For AlGaInP3 (Cm), the biaxial strain in the (100) plane is sought at which the density equals 3.772 g/cm³ within a tolerance of 0.008 g/cm³. The calculations use PBEsol in VASP. At settings other than -1.6, -0.8, 0, +0.8 and +1.6 %, no runs could be done.

The search begins at 0 %, where the result is 3.860 g/cm³.

The current result is too high, and stretching a crystal usually lowers its density. This fixes the side on which the next setting is chosen. At +0.8 % the calculation gives 3.817 g/cm³.

A straight line through the last two runs reaches the target at about +1.64 %. The nearest available setting is +1.6 %, which gives 3.775 g/cm³.

This result is close enough to the target of 3.772 g/cm³, so the search stops here, after three runs in total.